For LiNbGeO5 (Pnma), the task is to find the share of Nb replaced by Ta at which the effective hole mass comes to 2.638 mₑ, give or take 0.007 mₑ. The runs were done with PBE in VASP 6.6.1. Since the calculations can only be done at 25, 50, 75 and 100 %, the question really comes down to which of these settings gets closest.

I started at 100 %, which gives 2.696 mₑ. Starting at an extreme setting has a useful consequence here: the value was too high, so every remaining candidate lies on the same side. The next run used 50 % and returned 2.586 mₑ. A straight line through the last two runs reaches the target at about 74 %. The nearest setting available is 75 %, which gives 2.634 mₑ. Since this is within the tolerance, the search is finished, with three runs in total.